# Searching among crystals of space group Pnma for a given maximum atomic spin moment

Among 12 crystals of space group Pnma, the search is for a crystal with a maximum atomic spin moment of 3.72 μB, within 0.20 μB, and the candidates are taken one by one and calculated with PBE+U using VASP 6.6.1. As a starting point, the table below collects the volume per atom of each candidate, as obtained in earlier calculations.

```
candidate   volume per atom (Å³)
LiEuRh                      21.1
VTl2O3                      20.9
GdAlAu2                     20.5
EuPtSn                      24.4
CrTlAgO3                    14.3
RbNiPbO4                    17.7
ZnFeGeO4                    11.9
EuAg2Sn3Sb                  26.3
LiCrPO4                     11.1
NaNiPO4                     12.3
EuLuWC2                     17.8
RbVOF4                      17.3
```

Previous results for crystals of space group Pnma suggest a common trend: where the volume per atom is larger, the maximum atomic spin moment is mostly larger as well, and the search draws on this.

Starting with EuLuWC2, the calculation gives a maximum atomic spin moment of 6.67 μB. The result is too high, so a candidate with a smaller volume per atom is needed, and ZnFeGeO4, at 11.9 Å³, gives 3.75 μB. It follows that this is the crystal being looked for, found after two runs.